### Finding the share of W replaced by Ta that gives PtW3 (Pm-3n) a chosen density

At which share of W replaced by Ta does the density of PtW3 (Pm-3n) reach 18.00 g/cm³, within 0.10 g/cm³? We answer this with r2SCAN calculations in VASP. Our calculations admit no settings other than 0, 16.7, 66.7, 83.3 and 100 %.

The search opens with a run at 100 %. It yields 17.74 g/cm³. The search begins at one end of the available settings. The result lies below the target, which points the search inward. The run with 83.3 % follows and gives 18.04 g/cm³.

This lies within the tolerance, and the search ends after two runs. The runs, interpolated, give 18.00 g/cm³ exactly at about 85.5 %.